Among 11 crystals that contain cobalt, we seek one with an elastic constant C44 of 58 GPa within 2 GPa. The calculations use PET-OMat-S as implemented in UPET, one candidate at a time.

Earlier calculations give the volume per atom of each candidate, as listed below.

```json
[
  {"candidate": "Al10CoW", "structure": "R-3", "volume per atom (Å³)": 15.1},
  {"candidate": "TiCoCuRu", "structure": "P4mm", "volume per atom (Å³)": 13.0},
  {"candidate": "Fe2Co3Ag3", "structure": "P4mm", "volume per atom (Å³)": 13.9},
  {"candidate": "AlCo2Ag2As", "structure": "P3m1", "volume per atom (Å³)": 15.3},
  {"candidate": "Co2Ni2Pt", "structure": "R-3m", "volume per atom (Å³)": 12.1},
  {"candidate": "TiCo6Si3Ge3", "structure": "P6mm", "volume per atom (Å³)": 12.4},
  {"candidate": "Al3Co", "structure": "P6_3/mmc", "volume per atom (Å³)": 14.1},
  {"candidate": "CoAg", "structure": "P4/nmm", "volume per atom (Å³)": 14.4},
  {"candidate": "AlCo2Mo", "structure": "Heusler", "volume per atom (Å³)": 12.7},
  {"candidate": "ZnCo", "structure": "P6/mmm", "volume per atom (Å³)": 14.5},
  {"candidate": "Co6NiAg", "structure": "P-6m2", "volume per atom (Å³)": 11.7}
]
```

The choice of candidates follows a trend in earlier results for crystals that contain cobalt. There, a larger volume per atom mostly comes with a lower elastic constant C44.

Fe2Co3Ag3 is calculated first. The result is 64 GPa. Since the value is above the target, we try Al3Co, with a larger volume per atom of 14.1 Å³. This gives 56 GPa. It matches 58 GPa within the tolerance. The search ends after two runs.